ZnCdSeS (Pmm2): finding the pressure that gives the wanted mean nearest-neighbour distance

The task: find the pressure at which ZnCdSeS (Pmm2) has a mean nearest-neighbour distance of 2.4281 Å, within 0.0010 Å. We use PBE+D3(BJ) in CP2K for each run. The calculations can be done at 0, 0.5, 1 and 1.5 GPa. No other settings are available.

The first try is at 0 GPa, and it gives 2.4344 Å. The last value was too high. Since pressure usually brings the atoms closer together, the right move is toward 0.5 GPa. The result there is 2.4277 Å. That is within the tolerance, so the search stops here.